The question for NiCuRu (Imm2) is at which pressure its lattice parameter c reaches 7.5913 Å, within 0.0060 Å. We answer it with PET-MAD-S 1.6 calculations in UPET. The settings available for runs are 0, 2.5, 5, 7.5 and 10 GPa, and only those.

Starting point: 0 GPa, which gives 7.7058 Å. So far the result is too high. We know that pressure usually shortens the lattice parameters, so that points to 2.5 GPa as the next setting. It gives 7.6749 Å.

From the last two runs, a linear estimate lands at about 9.3 GPa. The closest setting we can use is 10 GPa. Result: 7.5940 Å. Good enough: it is inside the tolerance band around 7.5913 Å, so no further runs are needed.